# Finding the biaxial strain in the (110) plane that gives Ti (fcc) the wanted strain normal to the plane

At which biaxial strain in the (110) plane does the strain normal to the plane of Ti (fcc) reach −2.40 %, within 0.30 %? We answer this with calculations using GFN1-xTB in tblite 0.8.0. For this question, the runs are limited to -3, -1.5, +1.5 and +3 %. Other settings cannot be computed here.

The first run, at −3 %, gives 3.12 %. The current result is too high. We can use what we know, namely that a crystal that is stretched in a plane usually gets thinner across it, to pick −1.5 % as the next setting. It gives 1.44 %. With a straight line through the two latest results, we expect the target near +1.9 %. The nearest setting we have is +1.5 %, and there we get −1.29 %. Following a straight line through the last two runs, the target should be at about +2.7 %. So we try +3 %, the nearest available setting, and get −2.43 %. This result is within the tolerance, and we are done after four runs.